## Selecting a crystal with a set density from crystals of space group Amm2 that contain oxygen

Task: find which of 10 crystals of space group Amm2 that contain oxygen has a density of 5.2 g/cm³, within 0.1 g/cm³. The density is calculated for one candidate at a time with PET-MAD-S 1.6 in UPET 0.3.1. Candidates and their known mean atomic mass:

```
candidate   mean atomic mass (u)
Zr2HfTiO8                  44.73
NaNbO3                     32.78
MgCd3O4                    53.19
KNbO3                      36.00
CrW2MoO12                  44.23
BaSrZr2O6                  50.34
Zr2TiPb3O9                 66.39
LiNbO3                     29.57
RbLaZr2O6                  50.28
RbNbO3                     45.27
```

The choice is guided by earlier results for crystals of space group Amm2 that contain oxygen: a higher mean atomic mass there mostly comes with a higher density.

1. First, BaSrZr2O6 is calculated. Its density is 5.7 g/cm³.
2. Next, with a lower mean atomic mass: Zr2HfTiO8 (44.73 u), giving 6.8 g/cm³.
3. Zr2HfTiO8 runs against the heuristic: its result lies further from the target. Other factors than mean atomic mass matter, so the search continues. Since the value is too high, the next candidate is LiNbO3, whose mean atomic mass is lower (29.57 u). Result: 3.9 g/cm³.
4. The last two results give a linear estimate of about 36.37 u for the mean atomic mass, so KNbO3, at 36.00 u, is next. It gives 4.6 g/cm³.
5. Linear estimate: mean atomic mass of about 41.51 u. Nearest remaining candidate: CrW2MoO12 (44.23 u), giving 5.3 g/cm³.

This crystal is the one sought, and the search ends.